For GaGe2SbTe5 (P3m1), the biaxial strain in the (0001) plane that gives an in-plane stress of 1.4 GPa within 0.2 GPa is determined with rev-vdW-DF2, using VASP. Runs are possible only at the following settings: -2.4, -1.2, +1.2 and +2.4 %.

The first run, at +1.2 %, gives 0.8 GPa. The value obtained so far is too low. Since more stretching needs more tensile stress, +2.4 % was run next, and 1.4 GPa was obtained. The tolerance is met, and the search is concluded after two runs.